Looking through crystals of space group I-42m that contain selenium for a target minimum direct gap

The question was which of 14 crystals of space group I-42m that contain selenium comes to a minimum direct gap of 2.7 eV, within 0.1 eV. I calculated the minimum direct gap one candidate at a time with HSE06 in VASP 6.6.1. The crystal structures themselves had been relaxed beforehand with r2SCAN. I started from the known mean atomic mass of each candidate, listed in the table below.

| candidate | mean atomic mass (u) |
|---|---|
| AlCd2AgSe4 | 84.44 |
| BeAg2SnSe4 | 82.42 |
| Li2MgGeSe4 | 53.34 |
| HfZnCu2Se4 | 85.86 |
| MgAu2GeSe4 | 100.84 |
| CaCu2GeSe4 | 69.46 |
| Zn2GaAgSe4 | 78.03 |
| MgIn2Se4 | 81.40 |
| MgAg2GeSe4 | 78.57 |
| TlCd2AgSe4 | 106.62 |
| ZnCu2GeSe4 | 72.62 |
| Mg2GaCuSe4 | 62.22 |
| Cu2HgSnSe4 | 95.28 |
| CdCu2SnSe4 | 84.26 |

Earlier results for crystals of space group I-42m that contain selenium show that those with a higher mean atomic mass mostly have a smaller minimum direct gap, and I used this to guide the choice.

1. The first candidate was MgIn2Se4, with a minimum direct gap of 2.0 eV.
2. That is too low, so next I took a crystal with a lower mean atomic mass: CaCu2GeSe4, whose mean atomic mass is 69.46 u. It gave 1.8 eV.
3. Against expectation, the value for CaCu2GeSe4 drifted away from the target, a sign that the mean atomic mass is not all that matters. I went on searching. Since the result was below the target, I moved to Li2MgGeSe4, with a lower mean atomic mass of 53.34 u, and got 2.7 eV.

That matches 2.7 eV, so this crystal is the one the search was after.